# Matching a wanted bulk modulus within crystals that contain magnesium

The aim is to find which of 13 crystals that contain magnesium has a bulk modulus of 206.0 GPa to within 3.0 GPa. Candidates are taken one at a time and calculated with PET-OMAD-S in UPET.

From earlier calculations, the mean nearest-neighbour distance of each candidate is already known. The values are listed below.

```
candidate                  mean nearest-neighbour distance (Å)
MgHgTe2 (P3m1)                                            2.80
LiMgAs (Pnma)                                             2.64
Mg2Cd4Te3Se3 (P3m1)                                       2.67
MgPb4TeSe4 (R3m)                                          2.97
Na4MgCd (I422)                                            3.18
La6MgGa (P4/mmm)                                          3.43
MgPd (P4/mmm)                                             2.73
MgZn2Se3 (Immm)                                           2.63
MgCdW2O6 (Pmn2_1)                                         2.02
MgTlH3 (cubic perovskite)                                 2.15
NaMg2AlTe4 (I-42m)                                        2.71
Mg3CdHgSe4S (Pm)                                          2.55
MgZnCu2 (Heusler)                                         2.59
```

In crystals that contain magnesium, as earlier results show, the bulk modulus mostly decreases as the mean nearest-neighbour distance becomes larger. This served as our guide in the search.

The search begins with LiMgAs. Its bulk modulus is 45.5 GPa. The result is below the target. We therefore pick MgCdW2O6, whose mean nearest-neighbour distance is smaller at 2.02 Å, and obtain 205.1 GPa. This is within the tolerance of the target value, so this crystal is the one we wanted and no further candidates need to be checked.